The minimum direct gap of 9 crystals that contain tellurium is calculated one by one with optB88-vdW in VASP 6.6.1 until one comes to 0.25 eV within 0.04 eV. Structures used here come from an earlier relaxation with PBE+D3(BJ). The mean atomic mass is already known for each candidate:

```
candidate          mean atomic mass (u)
W3MoTe4Se4 (Pmm2)                 122.8
WTeS (Cm)                         114.5
W3MoTe2Se6 (Pmm2)                 114.7
Mo2TeS3 (Cm)                       69.3
Y4TeSeO4 (C2/m)                    62.6
Bi2Te3 (R-3m)                     160.2
MoTeSe (P6_3mc)                   100.8
MoTeSe (R3m)                      100.8
Ga8TeSe7 (P3m1)                    77.4
```

Among crystals that contain tellurium, a higher mean atomic mass has mostly gone with a smaller minimum direct gap in earlier results. The choice of the next candidate relies on this, within crystals that contain tellurium only.

A first calculation for WTeS yields 1.35 eV. Too high: the search moves to a higher mean atomic mass, choosing Bi2Te3 (160.2 u). The result is 0.24 eV. This crystal is the one sought, and the search ends after two runs.